We want to find the strain along [0001] under uniaxial stress at which GdGa3O6 (R3) has a band gap of 2.694 eV, within 0.006 eV. The runs are done with PBEsol, using VASP 6.6.1. The calculations are limited to a fixed set of settings, namely -2.4, -1.2, 0, +1.2 and +2.4 %, and no values in between are available.

The first calculation is done at -1.2 %. It gives 2.678 eV.

We are too low, but one run does not show which direction raises the value. A second run at +1.2 % gives 2.603 eV.

The step led away from the target, so we switch to -2.4 % on the other side, which gives 2.692 eV.

The value at -2.4 %, 2.692 eV, meets the target of 2.694 eV, so we stop after three runs.